Goal: a band gap of 1.0 eV, within 0.2 eV. Candidates: 12 crystals of space group I-4. Method: r2SCAN in the unnamed code, one candidate per run.

The table lists the volume per atom for each candidate. These values come from earlier calculations.

```json
[
  {"candidate": "Ni3P", "volume per atom (Å³)": 10.63},
  {"candidate": "ZnCu2PbSe4", "volume per atom (Å³)": 23.92},
  {"candidate": "ZnIn2Se4", "volume per atom (Å³)": 27.46},
  {"candidate": "InCu2BS4", "volume per atom (Å³)": 17.46},
  {"candidate": "Na2AlGaS4", "volume per atom (Å³)": 22.61},
  {"candidate": "Al5AsN4", "volume per atom (Å³)": 12.24},
  {"candidate": "Al4GaP5", "volume per atom (Å³)": 20.50},
  {"candidate": "Al4GaN5", "volume per atom (Å³)": 10.61},
  {"candidate": "InCu2BSe4", "volume per atom (Å³)": 20.59},
  {"candidate": "ZrTiSi2O8", "volume per atom (Å³)": 9.36},
  {"candidate": "ZnAu2GeTe4", "volume per atom (Å³)": 29.90},
  {"candidate": "MgBeGe2As4", "volume per atom (Å³)": 22.18}
]
```

Among crystals of space group I-4, earlier results link volume per atom and band gap: those with a larger volume per atom mostly have a smaller band gap. This helps us pick. We start with Al5AsN4. The result is 2.4 eV. Too high. We move to a larger volume per atom and pick Al4GaP5, whose volume per atom is 20.50 Å³. This gives 1.9 eV. Above the target. Next candidate: ZnCu2PbSe4, with a larger volume per atom of 23.92 Å³. Result: 0.0 eV. A straight line through the last two results puts the target at a volume per atom of about 22.12 Å³. Of the remaining candidates, MgBeGe2As4 comes nearest (22.18 Å³). It gives 0.9 eV. The result is within the tolerance of the target. We have found the crystal.